This section follows a search among 10 crystals with the rock-salt structure for a density of 11.0 g/cm³, within 0.3 g/cm³, in which the candidates are calculated one at a time with PBE in VASP 6.6.1. Each candidate's mean atomic mass is known beforehand, as the following table shows.

| candidate | mean atomic mass (u) |
|---|---|
| CO | 14.00 |
| HfF | 98.74 |
| NiH | 29.85 |
| CsSe | 105.94 |
| BC | 11.41 |
| GaC | 40.87 |
| AlC | 19.50 |
| TaIn | 147.88 |
| CrTe | 89.80 |
| NaB | 16.90 |

Among crystals with the rock-salt structure, a higher mean atomic mass has mostly gone together with a higher density in earlier results. The search makes use of this tendency.

1. A first calculation, for CrTe, gives 6.4 g/cm³.
2. Since the result falls short of the target, we turn to a higher mean atomic mass and take TaIn, with 147.88 u, which gives 11.1 g/cm³.

This is the crystal that was sought, and the search ends here.